**Finding the biaxial strain in the (100) plane that gives NbAlO4 (P2_12_12) the wanted mean nearest-neighbour distance**

We searched for the biaxial strain in the (100) plane that brings the mean nearest-neighbour distance of NbAlO4 (P2_12_12) to 1.9229 Å within 0.0006 Å, calculating each setting with PBEsol in VASP 6.6.1. The available runs are restricted to -1, -0.5, 0, +0.5 and +1 %, and intermediate settings were not computed.

A first calculation at 0 % yields 1.9173 Å.

Given that stretching a crystal usually moves its atoms apart, a value that is too low points toward +0.5 %, and the run there gave 1.9202 Å.

A linear estimate from the last two runs points to about +0.97 %. We used +1 %, as near to this as possible, and found 1.9232 Å.

This lies within the tolerance around the target of 1.9229 Å, so the search ends after three runs.

A complete list of these runs, in the order in which they were made, is given in the table that follows.

| strain (%) | mean nearest-neighbour distance (Å) |
|---|---|
| 0 | 1.9173 |
| 0.5 | 1.9202 |
| 1 | 1.9232 |